**Screening crystals of two elements for a chosen density**

With PBE+D3(BJ) in VASP, the density of 11 crystals of two elements is calculated in turn to find one within 0.200 g/cm³ of 4.652 g/cm³.

The mean atomic mass of each candidate is already known:

| candidate | mean atomic mass (u) |
|---|---|
| TaTe2 (CdI2 type) | 145.38 |
| H2O (C222_1) | 6.00 |
| MnO2 (rutile) | 28.98 |
| NiO2 (P6_3/mmc) | 30.23 |
| BiSe (wurtzite) | 143.98 |
| BiSe (P2_1/c) | 143.98 |
| HfTe3 (P2_1/m) | 140.32 |
| WSe3 (P4/ncc) | 105.19 |
| LiO8 (C2/m) | 14.99 |
| In2Te3 (Imm2) | 122.49 |
| CdCl2 (R-3m) | 61.10 |

Earlier results for crystals of two elements show that those with a higher mean atomic mass mostly have a higher density. This guides the choice.

The first candidate is In2Te3, with a density of 5.768 g/cm³. This is above the target. A candidate with a lower mean atomic mass should help, and WSe3 has one, at 105.19 u. Its result is 6.261 g/cm³. Against the rule of thumb, WSe3 moved the result away from the target. The mean atomic mass alone does not decide, and the search continues. Since the value is too high, the search moves to a lower mean atomic mass and takes NiO2 (30.23 u), which yields 4.591 g/cm³. Being close enough to 4.652 g/cm³, this crystal ends the search.